Task for Cu4SiSnO8 (P2/m): tune the biaxial strain in the (001) plane until the density hits 6.023 g/cm³, within 0.020 g/cm³. All runs use PET-OMat-S in UPET. The only settings we can calculate are -3, -1.5, 0, +1.5 and +3 %.

We start at 0 % and get 5.955 g/cm³.

So far the value is too low, and stretching a crystal usually lowers its density. This points to -3 % as the next setting. It gives 6.171 g/cm³.

Drawing a straight line through the last two points puts the target near -0.9 %. At -1.5 %, the nearest option, we obtain 6.063 g/cm³.

The available settings offer no match. -1.5 % and 0 % are neighbours whose results enclose 6.023 g/cm³, and both miss it by more than the tolerance. The nearest is -1.5 %, which gives 6.063 g/cm³, and a straight line between the results crosses the target near -0.9 %.